# Share of Si replaced by Ge as a control on the density of Si (diamond)

Using PET-OMAD-S in UPET, we look for the share of Si replaced by Ge that brings the density of Si (diamond) to 3.950 g/cm³, allowing a tolerance of 0.100 g/cm³. It should be kept in mind that the calculations were restricted to 0, 37.5, 50, 87.5 and 100 %.

We begin at 87.5 %, where the calculation yields 4.977 g/cm³. As the result is too high and the direction of change is not yet known, a second calculation at 50 % follows, giving 3.944 g/cm³. The value falls within the tolerance, and the search stops here, having used two runs.